For GaAs (zinc blende), the biaxial strain in the (110) plane giving a band gap of 0.43 eV within 0.01 eV is located with PBEsol calculations in GPAW. Calculations are available only at -2, -1, 0 and +1 %.

Starting at 0 %, the result is 0.38 eV.
This falls short of the target, and a single point does not show which way to move. A run at -2 % gives 0.46 eV.
A straight line through the last two runs reaches the target at about -1.2 %. The nearest available setting, -1 %, gives 0.43 eV.
The target of 0.43 eV is thus met within tolerance, after three runs.